Here is how I searched the 9 crystals of three elements for one with an extinction coefficient at 193 nm of 0.40, to within 0.07. Each extinction coefficient at 193 nm was calculated separately with HSE06 in VASP 6.6.1. For each candidate, the band gap is known from earlier calculations. Here they are:

```
candidate,structure,band gap (eV)
TiGeO3,cubic perovskite,3.2
KCdF3,cubic perovskite,5.1
Li3NbO4,I-43m,5.7
Mg3BN3,P4/mmm,1.3
CaHF,P4/nmm,3.8
Al2TeS2,I4_1md,3.6
GeSnO3,cubic perovskite,3.0
Ba3PbO4,Amm2,2.7
SrSnO3,I4/mcm,3.5
```

The choice was guided by earlier results for crystals of three elements, where those with a larger band gap mostly have a lower extinction coefficient at 193 nm.

1. I started with Ba3PbO4, whose extinction coefficient at 193 nm came out at 0.76.
2. That is too high, so next I took a crystal with a larger band gap: TiGeO3, whose band gap is 3.2 eV. It gave 2.31.
3. The result for TiGeO3 moved away from the target, against the rule of thumb, so the band gap is clearly not all that counts. I carried on with the search from there. To bring the value down, the next candidate needed a larger band gap, so I took Li3NbO4 (5.7 eV), which gave 0.38.

This time the result was 0.38 for Li3NbO4, close enough to 0.40, and three runs had been enough.